## Searching among crystals that contain palladium for a given Fermi velocity

The problem is to find which of 14 crystals that contain palladium has a Fermi velocity of 3.648 ×10⁵ m/s, within 0.200 ×10⁵ m/s. The Fermi velocity is calculated with r2SCAN in VASP, for one candidate at a time. It should be mentioned that the crystal structures had been relaxed with PBEsol before these values were calculated. For all candidates, the mean atomic mass is known in advance. The values are as follows.

| candidate | mean atomic mass (u) |
|---|---|
| TiCdPd2 (P4/mmm) | 93.3 |
| FeCoAuPd (Pmmm) | 104.5 |
| Fe3Pd (Fm-3m) | 68.5 |
| CoNiPd2 (P3m1) | 82.6 |
| Fe2PdPt (Cmmm) | 103.3 |
| PdPtSi (half-Heusler) | 109.9 |
| MnCoNiPd (P4mm) | 69.7 |
| FeCo2Pd (P4/mmm) | 70.0 |
| Fe3Pd (P-6m2) | 68.5 |
| LaPd3 (Cu3Au type) | 114.5 |
| CuAgPdSn (F-43m) | 99.1 |
| LuPd3 (Cu3Au type) | 123.6 |
| VPd3 (I4/mmm) | 92.6 |
| AgAuPdSn (P3m1) | 132.5 |

Among crystals that contain palladium, a higher mean atomic mass has mostly gone together with a higher Fermi velocity in earlier results. We use this tendency to choose among the candidates.

Starting with AgAuPdSn, we obtain 8.188 ×10⁵ m/s. This is too high, so a crystal with a lower mean atomic mass is taken next: TiCdPd2, with a mean atomic mass of 93.3 u. It gives 3.742 ×10⁵ m/s. This meets the requirement, and the search is complete after two runs.